### HfSe2 (CdI2 type): solving for the share of Se replaced by Te at a given density

Target: a density of 7.93 g/cm³ for HfSe2 (CdI2 type), give or take 0.04 g/cm³. The setting to find is the share of Se replaced by Te. Calculations are done with PBE+D3(BJ) in GPAW. The available settings are 0, 25, 50, 75 and 100 %. There are no runs at any other setting.

At 100 %, the result is 8.45 g/cm³. Too high at an extreme setting means the search can only move one way. The next run uses 50 % and returns 8.07 g/cm³. Draw a straight line through the last two points: it hits the target near 32 %. We take 25 %, the closest setting, and get 7.91 g/cm³. 25 % gives 7.91 g/cm³, which meets the target of 7.93 g/cm³. That took three runs.

Written out in one place, the runs above in the order they were made:

| share replaced (%) | density (g/cm³) |
|---|---|
| 100 | 8.45 |
| 50 | 8.07 |
| 25 | 7.91 |